The search covers 13 crystals of the CsCl type, looking for an entropy at 298 K of 25 J/(K·mol of atoms) within 1 J/(K·mol of atoms). I calculated the entropy at 298 K for one candidate at a time, with PET-OMAD-S in UPET 0.3.1. The table below gives the mean atomic mass of each candidate, which was known in advance.

| candidate | mean atomic mass (u) |
|---|---|
| TiBe | 28 |
| TiMo | 72 |
| YAg | 98 |
| AlRh | 65 |
| LuPd | 141 |
| ZrZn | 78 |
| YIr | 141 |
| NbV | 72 |
| OsSi | 109 |
| LuZn | 120 |
| InNi | 87 |
| BeRh | 56 |
| TiOs | 119 |

A helpful pattern from earlier work on crystals of the CsCl type is that those with a higher mean atomic mass mostly have a higher entropy at 298 K. We can use that to decide which candidate to try.

I started with TiMo, which gives 32 J/(K·mol of atoms). The value is too high. Going to a lower mean atomic mass leads to BeRh at 56 u, which gives 22 J/(K·mol of atoms). Drawing a straight line through the last two points, the target should lie near a mean atomic mass of 61 u. The closest remaining candidate is AlRh at 65 u, which gives 25 J/(K·mol of atoms). This is close enough to the target of 25 J/(K·mol of atoms), so the search ends here, after three runs.